Search over biaxial strain in the (110) plane for a chosen volume per atom of SrTiO3 (cubic perovskite)

The aim was to find the biaxial strain in the (110) plane at which the volume per atom of SrTiO3 (cubic perovskite) reached 12.226 Å³, within 0.030 Å³. Calculations with PBE in VASP were used. Runs were possible only at -1, 0, +1 and +2 %.

Run 1 was made at +2 % and gave 12.587 Å³.

It is known that stretching a crystal usually gives it more volume. Because the current value was too high, 0 % was chosen next. It gave 12.244 Å³.

The tolerance was met at this point, and the search for 12.226 Å³ was complete.